The task: find, among 15 crystals of space group P4/nmm, a crystal whose band gap comes within 0.200 eV of 3.965 eV. GPAW computes one candidate after the other with PBE+D3(BJ). Each candidate's formation energy comes from earlier calculations and appears in the table below.

| candidate | formation energy (eV/atom) |
|---|---|
| BaPbF4 | −3.0910 |
| BiClO | −1.3870 |
| CdSnO2 | −1.0358 |
| InP | 0.1136 |
| HfSiSe | −1.0971 |
| CuBr | −0.3211 |
| BaAuTeF | −1.8915 |
| MoSO | −0.9019 |
| GaAuTe2 | −0.1681 |
| YIO | −2.9720 |
| SnSO | −0.7748 |
| CaPbF4 | −2.9723 |
| ZnSe | −0.4926 |
| PIF4 | −1.8389 |
| Bi2Te | 0.0517 |

Earlier results for crystals of space group P4/nmm show that those with a higher formation energy mostly have a smaller band gap. This trend guides the choice of candidates.

The first candidate is Bi2Te, and its band gap comes out at 0.000 eV. That is too low, so we pick a crystal with a lower formation energy: YIO, with −2.9720 eV/atom. It gives 3.416 eV. The result falls short. The next candidate, BaPbF4, has a lower formation energy of −3.0910 eV/atom and yields 4.102 eV. This crystal fits the target, and the search finishes after three runs.